Search among crystals that contain vanadium for a set density

Which of these 12 crystals that contain vanadium has a density of 4.160 g/cm³, within 0.300 g/cm³? We calculate the density one candidate at a time, using PET-OMat-S in UPET. For every candidate, the mean atomic mass is known in advance. It is given below.

```
candidate           mean atomic mass (u)
VMnAs2 (P-3m1)                      63.9
Sr2VSbO6 (Pm)                       44.4
Hf2NbVO8 (Pmm2)                     52.4
HfVSe4 (P4/mmm)                     90.9
VCoB2 (I-4m2)                       32.9
HfVCoSi2 (I-4m2)                    68.9
YVO4 (I4_1/amd)                     34.0
TiVMnRu (P4mm)                      63.7
TiTa4VC4 (C2/m)                     87.1
Ti3V2CN4 (R-3m)                     31.4
VW (P4/mmm)                        117.4
Ti2Ta4NbVB8 (C2/m)                  65.6
```

Earlier results on crystals that contain vanadium are used here. In that group, the density is mostly higher where the mean atomic mass is higher.

1. VMnAs2 is calculated first and gives 6.697 g/cm³.
2. Above target. Next candidate: YVO4, whose mean atomic mass is lower at 34.0 u. Result: 4.103 g/cm³.

That matches the target of 4.160 g/cm³. This is the crystal sought.